Aim: find the pressure at which Si3GeSnC3 (P3m1) has a lattice parameter a of 3.31 Å (tolerance 0.01 Å). Method: PBEsol, run in GPAW. Calculations are limited to the settings 0, 3, 6, 9 and 12 GPa.

First run at 0 GPa: 3.35 Å. 3 GPa next, because the value is too high and pressure usually shortens the lattice parameters. Result: 3.33 Å. The last two runs, joined by a straight line, meet the target at roughly 6.0 GPa. Using 6 GPa, the nearest available, gives 3.31 Å. This is close enough to 3.31 Å, so the search ends here, after three runs.